We determine, with r2SCAN calculations in VASP 6.6.1, the biaxial strain in the (0001) plane that brings the in-plane stress of Pb3TeSe2 (P-3m1) to −0.568 GPa within 0.100 GPa. The available settings are limited to -1.5, -0.75, +0.75 and +1.5 %.

At +0.75 %, the first run yields 0.527 GPa. So far the value is too high. The next setting, −0.75 %, is chosen on the side indicated by the fact that more stretching needs more tensile stress, and it gives −0.548 GPa. This meets the target of −0.568 GPa within the tolerance, and no further runs are needed.